The aim is to find, among 10 crystals of space group Cmcm, one with a formation energy of -1.8807 eV/atom, within 0.0700 eV/atom. Candidates are calculated one by one with MACE-MPA-0 in MACE.

From earlier calculations, the mean nearest-neighbour distance values are as follows.

```
candidate  mean nearest-neighbour distance (Å)
Fe2CoRh                                  2.510
Ti2As2O                                  2.095
Ti2V                                     2.609
CoPtRuSi6                                2.393
CaSeO4                                   1.791
BaCdSO                                   2.470
CsCaI3                                   3.321
ThAu                                     3.067
SrZnSO                                   2.262
MgSn2O5                                  2.034
```

Trend from earlier results, limited to crystals of space group Cmcm: larger mean nearest-neighbour distance, mostly higher formation energy. Candidates are picked accordingly.

First calculated: BaCdSO, at -1.6168 eV/atom. Too high. The next choice is SrZnSO, whose mean nearest-neighbour distance is smaller at 2.262 Å. It yields -1.8541 eV/atom. This crystal meets the criterion, so no further candidates are checked.